## Choosing the thickness of a film with (001) faces to tune the surface energy of ZrPtSi (Pnma)

At which thickness of a film with (001) faces does the surface energy of ZrPtSi (Pnma) reach 2.55 J/m², within 0.01 J/m²? Calculations with PBEsol in Quantum ESPRESSO 7.5 answer this. The possible settings are 3.8, 7.5, 11.3 and 15.1 Å, and no others.

At 11.3 Å, the starting value is 2.60 J/m². This exceeds the target, but a single run cannot show the direction. At 15.1 Å, the second run yields 2.62 J/m². Since the last step led away from the target, a run at 7.5 Å on the opposite side follows, yielding 2.55 J/m². The result is within tolerance, which ends the search after three runs.